Among 11 crystals that contain cobalt, a crystal with a mean nearest-neighbour distance of 2.06 Å, within 0.02 Å, is sought. The candidates are calculated individually with CHGNet 0.3.0 in the chgnet package. The candidates and their mean atomic mass, which is already known, are given below.

\begin{tabular}{lrr}
\hline
candidate & structure & mean atomic mass (u) \\
\hline
CoNi3Si8 & C2/m & 38.3 \\
Co2NiIr & Pmmm & 92.2 \\
NbFeCoSi & F-43m & 58.9 \\
Al2CoO4 & spinel & 25.3 \\
FeCoNiCu & Pmm2 & 59.3 \\
FeCo3 & Pmm2 & 58.2 \\
CaCo2As2 & I4/mmm & 61.6 \\
Li2TiCoO4 & C2/m & 23.1 \\
CoCu3Pd4O8 & R-3m & 50.2 \\
MnFe5Co2Ni2 & P4/mmm & 56.9 \\
Al4CoNi3 & R-3m & 42.9 \\
\hline
\end{tabular}

In earlier results for crystals that contain cobalt, the mean atomic mass and the mean nearest-neighbour distance mostly rise together, so that a higher mean atomic mass tends to accompany a larger mean nearest-neighbour distance. This informs the choice of candidate.

1. The first candidate is MnFe5Co2Ni2, with a mean nearest-neighbour distance of 2.44 Å.
2. The result is too high, so a crystal with a lower mean atomic mass is taken next: Al2CoO4, with a mean atomic mass of 25.3 u. It gives 1.94 Å.
3. The straight line through the two most recent results reaches the target near a mean atomic mass of 32.9 u. CoNi3Si8, with 38.3 u, is the closest candidate left. Its result is 2.31 Å.

The search ends without a match. Based on the results so far and the rule guiding the search, the wanted crystal should have a mean atomic mass between 25.3 u and 38.3 u, yet none of the untried candidates falls in that range. The closest result was that of Al2CoO4, at 1.94 Å.